## Among crystals that contain niobium: finding a crystal with a given density

Among 11 crystals that contain niobium, we looked for one with a density of 7.5 g/cm³, within 0.3 g/cm³. The density was calculated with MACE-MPA-0 in MACE, candidate by candidate. The mean atomic mass was already known for every candidate. It is listed below.

\begin{tabular}{lrr}
\hline
candidate & structure & mean atomic mass (u) \\
\hline
ZrHfNb2O8 & I-42m & 48.6 \\
Nb3Ga2Fe3C2 & P-4m2 & 61.0 \\
Li2NbVO6 & Amm2 & 25.4 \\
K3NbO8 & I-42m & 28.2 \\
Nb2MnFe & P4/mmm & 74.1 \\
Hf2NbCr2MoN6 & Amm2 & 61.2 \\
Ti3NbSi8 & Pmm2 & 38.4 \\
TaNb3N4 & Pm & 64.5 \\
NaLiNb2O6 & R3m & 31.2 \\
NbWMo & P3m1 & 124.2 \\
Sr2ZrNbO6 & Fm-3m & 45.5 \\
\hline
\end{tabular}

The choice followed earlier results for crystals that contain niobium. In these, the density was mostly higher where the mean atomic mass was higher. The first candidate was K3NbO8. Its density came out as 2.9 g/cm³. The result was below the target. We chose Nb2MnFe, whose mean atomic mass was higher at 74.1 u. It gave 8.5 g/cm³. The linear estimate gave a mean atomic mass of about 65.9 u. TaNb3N4, at 64.5 u, was the nearest candidate left. Its result was 8.4 g/cm³. This was too high. We picked Nb3Ga2Fe3C2, with a lower mean atomic mass of 61.0 u. The result was 7.6 g/cm³. This crystal met the target of 7.5 g/cm³. The search ended.